The question is which strain along [110] under uniaxial stress brings the uniaxial stress of LuGa5Co (P4/mmm) to -1.68 GPa within 0.20 GPa. I calculate this with PBEsol in GPAW 26.7.0. The available settings are -1.6, -0.8, +0.8 and +1.6 %, and I have no runs between them.

Starting at -0.8 %, I get -1.10 GPa. So far the result is too high, and more stretching needs more tensile stress. I therefore tried -1.6 % next and got -2.29 GPa. Between -1.6 % and -0.8 % there is no further setting to try, and the target of -1.68 GPa lies between their results. Neither result is within the tolerance, so I report the closer one, -0.8 %, with -1.10 GPa. Linear interpolation suggests the target would be reached at about -1.19 %.